Among 9 crystals that contain lead, we look for a band gap of 2.327 eV within 0.040 eV, computing each candidate with PBEsol in VASP. We take the formation energy of each candidate from earlier calculations and collect it in the table below.

| candidate | structure | formation energy (eV/atom) |
|---|---|---|
| Cd3Au9Sn2Pb | R3 | -0.1014 |
| NiPdPb | P4/nmm | -0.0343 |
| Si3GeSnPb3 | Cm | 0.3341 |
| HfSnPb2O6 | Amm2 | -2.0805 |
| CaLaSn5Pb | Pmmm | -0.5361 |
| Pb7Te2S5 | C2/m | -0.4734 |
| Sn2Pb4Bi2O13 | Imm2 | -1.3074 |
| Zn3PbSe2S2 | Cmm2 | -0.5438 |
| MgSnPb3S5 | I4mm | -0.6743 |

Among crystals that contain lead, a higher formation energy has mostly gone together with a smaller band gap in earlier results, and the search makes use of this.

1. We start with CaLaSn5Pb. The calculation gives 0.000 eV.
2. This is too low, so we take a crystal with a lower formation energy next: HfSnPb2O6, whose formation energy is -2.0805 eV/atom. It gives 2.330 eV.

This crystal is the one the search looks for, and the search ends after two runs.